Search among films with (100) faces for a specified surface energy

The aim is to find which of 17 films with (100) faces has a surface energy of 1.24 J/m², to within 0.10 J/m². The surface energy is calculated for one candidate at a time with r2SCAN in GPAW 26.7.0. The candidates and their mean nearest-neighbour distance, as obtained in earlier calculations, are tabulated below.

| candidate | crystal structure | film | mean nearest-neighbour distance (Å) |
|---|---|---|---|
| Al2BAsP2(100) | I-4m2 | 9.1 Å | 2.19 |
| ZrSiS(100) | P4/nmm | 5.3 Å | 2.56 |
| GaSb(100) | I-4m2 | 10.9 Å | 2.88 |
| TaAs(100) | I4_1md | 5.2 Å | 2.57 |
| HfVSi(100) | P4/nmm | 9.1 Å | 2.57 |
| Cd2SeS(100) | Pmn2_1 | 6.3 Å | 2.52 |
| RuB2(100) | Pmmn | 5.7 Å | 1.85 |
| ZrTiSi2Ge2(100) | C2 | 8.7 Å | 2.57 |
| HfO2(100) | P4_2/nmc | 7.1 Å | 2.01 |
| InCl(100) | Cmcm | 6.4 Å | 2.74 |
| TiNiSiGe(100) | Pmn2_1 | 3.8 Å | 2.40 |
| NaAlGe(100) | P4/nmm | 10.4 Å | 2.74 |
| Ga2Te5(100) | I4/m | 3.9 Å | 2.67 |
| CaPd2Ge2(100) | I4/mmm | 8.5 Å | 2.58 |
| Tl2CdGeTe4(100) | I-42m | 8.3 Å | 2.84 |
| BaCdAsF(100) | P4/nmm | 8.8 Å | 2.62 |
| TiCoSiGe(100) | Pmn2_1 | 5.7 Å | 2.38 |

For films with (100) faces, previous results indicate that the surface energy is mostly lower where the mean nearest-neighbour distance is larger, and the search makes use of this.

Starting with Tl2CdGeTe4(100) gives a surface energy of 0.18 J/m².

The result lies below the target. The next choice, Cd2SeS(100), has a smaller mean nearest-neighbour distance of 2.52 Å and gives 0.44 J/m².

Since the result is below the target, Al2BAsP2(100) is chosen next for its smaller mean nearest-neighbour distance of 2.19 Å. Its result is 0.85 J/m².

A straight line through the two most recent results gives an estimated mean nearest-neighbour distance of 1.88 Å for the target. RuB2(100), whose mean nearest-neighbour distance of 1.85 Å is the nearest available, gives 2.64 J/m².

Drawing a straight line through the two latest results gives a mean nearest-neighbour distance of about 2.12 Å. HfO2(100), with 2.01 Å, is the nearest of those remaining and gives 1.28 J/m².

That matches the target of 1.24 J/m² to within tolerance, so this crystal is the one sought, found after five runs.